# Searching crystals of space group I-4m2 for a target minimum direct gap

We want a crystal with a minimum direct gap of 1.7 eV, give or take 0.1 eV, from a set of 11 crystals of space group I-4m2. Each candidate gets its own r2SCAN+D3(BJ) calculation in GPAW. All structures had been relaxed with PBEsol before these calculations. The mean atomic mass of every candidate is already known and listed below.

```
candidate   mean atomic mass (u)
SrLiGaP2                    45.2
Ga3SbP2                     65.5
Ga3As2P                     65.0
Al2InN3                     35.1
Ga3SbAs2                    80.1
RbAlH4                      19.4
Al3As2P                     43.6
AlGa2SbAs2                  73.0
AlB2AsP2                    30.9
GaIn2P3                     65.4
Ga3AsP2                     57.7
```

In earlier results for crystals of space group I-4m2, the minimum direct gap was mostly smaller where the mean atomic mass was higher. This helps decide which candidate to try.

We start with Ga3SbAs2 and get 0.5 eV.

That is below the target. A crystal with a lower mean atomic mass should help, so Ga3As2P (65.0 u) is next, giving 1.5 eV.

The result is too low. We move to Ga3AsP2, whose mean atomic mass is lower at 57.7 u, and get 1.8 eV.

That matches 1.7 eV within the tolerance, so this is our crystal.